Calculations with PBEsol in GPAW 26.7.0 were used to establish the strain along [100] under uniaxial stress at which ZrHfSi2O8 (I-4m2) attained a minimum direct gap of 4.82 eV, with a tolerance of 0.01 eV. Before the properties were calculated, each structure had been relaxed at the PBE level. The grid of settings comprised -1.2, 0, +1.2 and +2.4 % only.

Starting at +1.2 %, we obtained 4.88 eV. A second run was needed to determine the direction, because the value was too high. At -1.2 % it gave 5.03 eV. A linear estimate from the last two runs placed the target near +2.2 %, so the next run was made at +2.4 %, the closest available setting. It gave 4.82 eV. The result met the target of 4.82 eV within the tolerance, so no further runs were made.

For reference, the runs were collected in the table below, arranged in the sequence in which they were made.

```json
[
  {"strain (%)": 1.2, "minimum direct gap (eV)": 4.88},
  {"strain (%)": -1.2, "minimum direct gap (eV)": 5.03},
  {"strain (%)": 2.4, "minimum direct gap (eV)": 4.82}
]
```